**The lattice parameter b of Si7Ge8C (Cm) as a function of pressure**

The aim of this series is to determine at which pressure the lattice parameter b of Si7Ge8C (Cm) reaches 3.737 Å, within 0.005 Å. Calculations with MACE-MPA-0 in MACE are used to answer this. The runs are restricted to 0, 2, 4 and 6 GPa, and no other settings are available.

The initial run was made at 0 GPa and produced 3.827 Å.

Because pressure usually shortens the lattice parameters, a value that is too high indicates which side of the range to pursue. The run at 4 GPa was chosen on that basis and yields 3.763 Å.

A straight line through the last two runs reaches the target at about 5.6 GPa. The nearest available setting is 6 GPa, which gave 3.736 Å.

The search is therefore complete, having required three runs in total.